ZrHfCo4Si4 (C2/m): biaxial strain in the (001) plane required for a target mean nearest-neighbour distance

Runs with PBEsol in VASP 6.6.1 are used to locate the biaxial strain in the (001) plane at which the mean nearest-neighbour distance of ZrHfCo4Si4 (C2/m) equals 2.3099 Å, within 0.0020 Å. Only the following settings are open for runs: -2.4, -1.6, -0.8 and 0 %.

First run at 0 %: 2.3426 Å. Current value: too high. Since stretching a crystal usually moves its atoms apart, the next setting is -1.6 %. Result: 2.3220 Å.

From a linear estimate through the last two points, the target lies at about -2.54 %. The nearest setting available is -2.4 %, which gives 2.3102 Å. The target was 2.3099 Å, and this result is within tolerance. Done.